Using PET-OMAD-S+D3(BJ) calculations in UPET 0.3.1, one crystal at a time, we look among 14 films with (11-20) faces for a surface energy of 2.553 J/m², within 0.070 J/m². The mean nearest-neighbour distance of every candidate is already known from earlier calculations, and the values are collected in the following table.

```
candidate         crystal structure    film  mean nearest-neighbour distance (Å)
GaAlSb2(11-20)                  R3m   4.3 Å                                 2.61
Al3As2P(11-20)                 P3m1   9.9 Å                                 2.38
Al4C3(11-20)                   R-3m   6.7 Å                                 1.94
YScAlN3(11-20)                 P3m1   6.4 Å                                 2.01
AlGa2As2P(11-20)               P3m1   7.9 Å                                 2.38
AlGaInP3(11-20)                P3m1   6.0 Å                                 2.36
Al4InP5(11-20)                  R3m   7.8 Å                                 2.34
TiSiC2(11-20)                  P3m1   6.4 Å                                 1.87
GaAlP2(11-20)                  P3m1  11.5 Å                                 2.32
In2AsP(11-20)                   R3m   6.3 Å                                 2.55
Bi4Te3(11-20)                  R-3m   6.7 Å                                 3.03
Ga3In2P5(11-20)                 R3m   4.0 Å                                 2.35
Al2GaAs3(11-20)                P3m1   8.0 Å                                 2.43
Al3AsPN(11-20)                 P3m1   7.3 Å                                 2.10
```

Earlier results for films with (11-20) faces show that mean nearest-neighbour distance and surface energy mostly move in opposite directions, so that a larger mean nearest-neighbour distance tends to go with a smaller value of surface energy. We use this to guide the choice among the candidates.

First we calculate AlGa2As2P(11-20) and obtain a surface energy of 1.022 J/m². We are below the target and therefore move to a smaller mean nearest-neighbour distance. For Al4C3(11-20), at 1.94 Å, we find 2.398 J/m². A straight line through the last two results puts the target at a mean nearest-neighbour distance of about 1.89 Å. Of the candidates left, TiSiC2(11-20) comes nearest with 1.87 Å, and it gives 2.554 J/m². This is the crystal we were looking for, and it took three runs to find it.